At which strain along [001] under uniaxial stress does the birefringence of BaZrO3 (cubic perovskite) come to -0.009, within 0.001? Calculations with r2SCAN in the unnamed code give the answer. Results can be looked up for the settings -2, -1, 0, +1 and +2 %, but not for any intermediate setting.

The search begins with a run at 0 %. The result is 0.000.

Too high. Since one point says nothing about the direction, we make a second run at -2 %, which gives 0.009.

From a linear estimate based on the last two runs, the target should lie at about +2.0 %. Running at +2 %, the closest available setting, gives -0.009.

This is within the tolerance, so the search stops here.